The question was which of 13 crystals that contain caesium had a minimum direct gap of 1.41 eV, within 0.20 eV. I calculated the minimum direct gap for one candidate at a time with PBE0@PBE in GPAW 26.7.0. Before these runs, the structures had already been relaxed with r2SCAN. Here is the mean atomic mass for each candidate, which was known beforehand.

| candidate | mean atomic mass (u) |
|---|---|
| Cs2GeSnCl6 (Pm) | 67.0 |
| CsCaBr3 (cubic perovskite) | 82.5 |
| CsK2Bi (Heusler) | 105.0 |
| Cs2RbBiF6 (Fm-3m) | 67.4 |
| CsAuBr3 (I4/mmm) | 113.9 |
| CsSnIBrCl (P4/mmm) | 98.8 |
| CsZnAs3O6 (R3) | 47.2 |
| Cs2InAgCl6 (Fm-3m) | 70.1 |
| CsClO4 (F-43m) | 38.7 |
| CsHgAs3O6 (R3) | 59.5 |
| Cs2LiLaCl6 (Fm-3m) | 62.4 |
| Cs3LuBr6 (Fm-3m) | 105.3 |
| Cs2Y2S3O (Pm) | 69.5 |

Earlier results for crystals that contain caesium showed that those with a higher mean atomic mass mostly had a smaller minimum direct gap, so I used that to guide the choice.

My first pick was Cs2GeSnCl6, with a result of 5.20 eV.

Too high, so I moved to a higher mean atomic mass and tried CsK2Bi, whose mean atomic mass is 105.0 u. The result was 1.50 eV.

That matched the target of 1.41 eV within the tolerance, which made this crystal the answer.